# LaCeCo2Si2 (P4mm): solving for the biaxial strain in the (001) plane at a wanted mean nearest-neighbour distance

For LaCeCo2Si2 (P4mm), I searched for the biaxial strain in the (001) plane that gives a mean nearest-neighbour distance of 2.549 Å within 0.001 Å, using PET-OMat-S in UPET 0.3.1. Only -1, -0.5, 0, +0.5 and +1 % can be run, and nothing in between.

Starting at 0 % gives 2.553 Å. Current result: too high. Stretching a crystal usually moves its atoms apart, so the correction points one way, and -1 % is the next run. It gives 2.545 Å.

The last two runs, joined by a straight line, reach the target at roughly -0.50 %. At -0.5 %, the nearest possible setting, the result is 2.549 Å. That is within the tolerance of the target, so the search stops here after three runs.